Dependence of the mean nearest-neighbour distance of AuSn (NiAs type) on the strain along [0001] under uniaxial stress and search for a target value

The strain along [0001] under uniaxial stress at which the mean nearest-neighbour distance of AuSn (NiAs type) reaches 2.8571 Å, within 0.0010 Å, is determined from calculations with r2SCAN in GPAW 26.7.0. Runs are possible at -1, -0.5, 0, +0.5 and +1 % only, and no other settings were considered.

Starting at 0 %, the calculation yields 2.8423 Å. It is known that stretching a crystal usually moves its atoms apart. With the value so far too low, +0.5 % was therefore calculated next, giving 2.8497 Å.

Assuming a linear dependence between the last two points, the target would be reached at about +1.00 %. At +1 %, the nearest setting available, 2.8569 Å is obtained. The result therefore agrees with the target of 2.8571 Å within the tolerance, so no further runs were made. In total, three runs were required.